We ask at which pressure the density of Cu2HgSiSe4 (I-4) reaches 6.27 g/cm³, within 0.03 g/cm³. PBE+D3 calculations in SIESTA answer this. Calculations are available only at 0, 1, 2 and 4 GPa.

The first run, at 0 GPa, gives 6.04 g/cm³.

So far the value is too low. The next setting is 2 GPa, chosen because pressure raises the density. It gives 6.21 g/cm³.

The change was in the right direction but too small. We go further, to 4 GPa, and obtain 6.37 g/cm³.

No setting meets the tolerance. The target of 6.27 g/cm³ lies between the results for 2 GPa and 4 GPa, two neighbouring settings. The closer one is 2 GPa, with 6.21 g/cm³. A straight line between the two results reaches the target near 2.7 GPa.